# Selecting among crystals that contain silicon by mean nearest-neighbour distance

The aim is to find which of 14 crystals that contain silicon has a mean nearest-neighbour distance of 1.82 Å, to within 0.04 Å. The mean nearest-neighbour distance is calculated with r2SCAN in VASP 6.6.1, one candidate at a time. Each candidate is listed below together with its mean atomic mass, which is already known.

| candidate | structure | mean atomic mass (u) |
|---|---|---|
| Ru5Si4Ge | R-3m | 69 |
| Si2GePb5 | Cm | 146 |
| Si5Ge2SnC4 | Pm | 38 |
| Ta4V6SiSn | P-3m1 | 98 |
| RuSi3O8 | Immm | 26 |
| NaSr2SiI | P4mm | 71 |
| Co2Pt3Si10 | I4/mmm | 66 |
| MgSi2SnN4 | Cm | 32 |
| Si3Ge4Sn3 | Cm | 73 |
| Si3Ge4Sn | Cc | 62 |
| ZrTaVSi6 | P2 | 55 |
| ZrTiMo2Si4 | Pm | 55 |
| Si5Ge6Pb | P3m1 | 65 |
| ZrTiSi2Ge2 | F222 | 57 |

For crystals that contain silicon, previous results indicate that the mean atomic mass and the mean nearest-neighbour distance tend to rise together, a higher mean atomic mass mostly accompanying a larger mean nearest-neighbour distance. The next candidate is chosen with this in mind. The first calculation, for Co2Pt3Si10, yields 2.37 Å. Since the result exceeds the target, MgSi2SnN4 is chosen next for its lower mean atomic mass of 32 u. Its value is 1.83 Å. The crystal sought has therefore been found, after two runs.